Finding the biaxial strain in the (100) plane that gives ZrHf2Ti2N5 (Imm2) the mean nearest-neighbour distance I want

To find the biaxial strain in the (100) plane at which ZrHf2Ti2N5 (Imm2) has a mean nearest-neighbour distance of 2.201 Å (within 0.001 Å), I ran a series of PBE calculations with VASP. The calculations can only be done at -1.6, -0.8, 0, +0.8 and +1.6 %, not at values in between.

A first calculation at +0.8 % comes out at 2.211 Å. The value so far is too high, and since stretching a crystal usually moves its atoms apart, the next setting to try is -0.8 %, which gives 2.201 Å. That meets the target within the tolerance, so we can stop here.